Using biaxial strain in the (0001) plane to adjust the Fermi velocity of Ni2TeS (R3m)

For Ni2TeS (R3m), the Fermi velocity depends on the biaxial strain in the (0001) plane. We look for the setting that gives 5.46 ×10⁵ m/s, within 0.02 ×10⁵ m/s, using LDA in CP2K. The available settings are limited to -3.6, -2.4, -1.2 and 0 %. Other settings cannot be computed.

Our first run is at 0 %. It yields 5.08 ×10⁵ m/s. The opening run, at one extreme of the settings, fell short of the target. Because of this, only settings on one side are left. We try −2.4 % next and obtain 5.45 ×10⁵ m/s. That is close enough to 5.46 ×10⁵ m/s, and we can stop here.